## Screening films that contain bismuth for a prescribed work function

Which of 9 films that contain bismuth has a work function of 4.25 eV, within 0.01 eV? Candidates are calculated one at a time with WC in SIESTA. For each candidate, the mean nearest-neighbour distance has been calculated before. These values are summarised in the table that follows.

```
candidate        crystal structure                     film  mean nearest-neighbour distance (Å)
CuBi(11-20)              NiAs type                   11.1 Å                                2.665
LuScBiSb(11-20)                R3m                    8.6 Å                                2.907
In5Bi3Sb2(100)                   –  12 Å, Sb at the surface                                3.079
In5Bi3P2(100)                    –   12 Å, P at the surface                                2.828
GaInBi2(11-20)                R-3m                    8.5 Å                                2.988
In5Bi3As2(100)                   –  12 Å, As at the surface                                2.900
MnBi(10-10)              NiAs type                    7.5 Å                                2.772
GaBi(110)              zinc blende                    6.8 Å                                2.760
InBi(100)                        –  12 Å, Bi at the surface                                3.151
```

For films that contain bismuth, earlier results link the mean nearest-neighbour distance to the work function. Those with a larger mean nearest-neighbour distance mostly have a smaller work function. The search makes use of this trend.

The first candidate is In5Bi3Sb2(100), with a work function of 4.06 eV. Since the value is too low, In5Bi3As2(100) is taken next for its smaller mean nearest-neighbour distance of 2.900 Å. The result is 4.15 eV. A linear estimate from the last two results places the target near a mean nearest-neighbour distance of 2.701 Å. The closest remaining candidate is CuBi(11-20), at 2.665 Å, which gives 4.25 eV. The crystal therefore meets the target. No further candidates were examined.